## Screening crystals of space group Fm-3m that contain oxygen by band gap

Among 9 crystals of space group Fm-3m that contain oxygen, we look for a band gap of 1.2 eV, within 0.1 eV. Calculations with optB88-vdW in VASP test the candidates one after another. The geometry was not relaxed here. That step used PBEsol beforehand.

For every candidate, the mean atomic mass is known in advance:

```
candidate  mean atomic mass (u)
MgZn7O8                      38
LaNbSn2O6                    57
Ca2LaNbO6                    41
Ba2LaNbO6                    60
LaNbPb2O6                    74
Ba2ZrSnO6                    58
BaSrNb2O6                    51
Sr2ZrHfO6                    54
LaMg2NbO6                    38
```

The choice is guided by earlier results. In crystals of space group Fm-3m that contain oxygen, a higher mean atomic mass mostly comes with a larger band gap.

First up: Sr2ZrHfO6, with a band gap of 3.6 eV.

Above target, so the search turns to a lower mean atomic mass. MgZn7O8 has 38 u and gives 1.2 eV.

It meets the tolerance. This crystal is the answer, found after two runs.